The aim is to find the biaxial strain in the (10-10) plane that brings the in-plane stress of Ru (hcp) to -11.496 GPa with a tolerance of 2.000 GPa. Calculations are carried out at the PBE level in CP2K. Runs are available exclusively at -3, -1.5, +1.5 and +3 %, and no intermediate settings were examined.

The search begins at -3 %, where the value is -22.364 GPa.
The present value is too low. Because more stretching needs more tensile stress, the appropriate next setting is -1.5 %, and this yields -10.387 GPa.
The result agrees with -11.496 GPa to within the tolerance, so the search ends here, after two runs in total.